**Finding the pressure that gives Ti (hcp) a wanted minimum optical phonon frequency**

We want the minimum optical phonon frequency of Ti (hcp) to come to 184.2 cm⁻¹, within 0.7 cm⁻¹, by changing the pressure. Calculations with MEAM in LAMMPS 22 Jul 2025 show when it does. Keep in mind that runs can be done at 0, 5, 10 and 15 GPa and nowhere in between.

Start with 10 GPa: the result is 180.1 cm⁻¹.
The result lies below the target. A second run at 15 GPa shows which way to go: it gives 183.9 cm⁻¹.
This meets the target within the tolerance, and the search ends.